The search seeks, among 9 crystals that contain nickel, one with a density of states near the Fermi level of 0.916 states/eV per atom to within 0.040 states/eV per atom, calculating each candidate in turn with r2SCAN in Quantum ESPRESSO. Before these calculations, the structures were relaxed with PBEsol. The mean atomic mass of each candidate is already known:

| candidate | structure | mean atomic mass (u) |
|---|---|---|
| NiW | P4/mmm | 121 |
| Fe2NiPt | Pmmm | 91 |
| Ni3Pt2RuSi3 | Amm2 | 84 |
| CoNi3 | P6_3/mmc | 59 |
| ZrNi2PtSi4 | Pm | 65 |
| NiPdPtRu | Pmmm | 115 |
| Ti3NiSi4 | Pm | 39 |
| MnCo2Ni2W5 | P4/mmm | 121 |
| CoNiSi2 | Pmn2_1 | 43 |

For crystals that contain nickel, earlier results indicate that the density of states near the Fermi level mostly rises with the mean atomic mass: a higher mean atomic mass usually means a higher density of states near the Fermi level. This informs the selection.

1. The first calculation, of Ni3Pt2RuSi3, yields 0.421 states/eV per atom.
2. To raise the result, NiW, with a higher mean atomic mass of 121 u, is calculated next: 0.894 states/eV per atom.

This crystal meets the criterion, and the search concludes after two runs.